## A search among crystals that contain oxygen for a given band gap

The goal was to identify which of 12 crystals that contain oxygen has a band gap of 5.186 eV to within 0.200 eV. For this purpose, the band gap was calculated with PBE+D3 in CP2K 2026.2, one candidate after another. The crystal structures used in these calculations had been relaxed beforehand with PBE+D3(BJ). The mean atomic mass of each candidate is already known and is listed in the following table.

| candidate | structure | mean atomic mass (u) |
|---|---|---|
| BiIO | P4/nmm | 117 |
| InClO | Pmmn | 55 |
| CdBiClO2 | P2_1/m | 78 |
| AlGaO3 | R3m | 29 |
| InHgO2 | P4mm | 87 |
| InAgO2 | P4mm | 64 |
| MgO | rock salt | 20 |
| Sr2CuI2O2 | I4/mmm | 75 |
| NaBH4O4 | P2_1/c | 10 |
| Ca3Ga2Cl2O5 | I4/mmm | 34 |
| SnO | P4/nmm | 67 |
| Cd2Au2O5 | P-3m1 | 78 |

Earlier results for crystals that contain oxygen link a higher mean atomic mass to a smaller band gap in most cases, and this tendency served as a guide in choosing among them. The search started with CdBiClO2, whose band gap comes out as 2.924 eV. The value falls short of the target, and we therefore selected Ca3Ga2Cl2O5, whose mean atomic mass of 34 u is lower. Its calculation gives 2.540 eV. The result for Ca3Ga2Cl2O5 did not follow the expected trend and moved away from the target, a reminder that the mean atomic mass is not all that matters. The search went on from there. As the value lies below the target, the search continued with NaBH4O4, which has a lower mean atomic mass of 10 u and gives 5.137 eV. This crystal is therefore the one sought, and the search ended after three runs.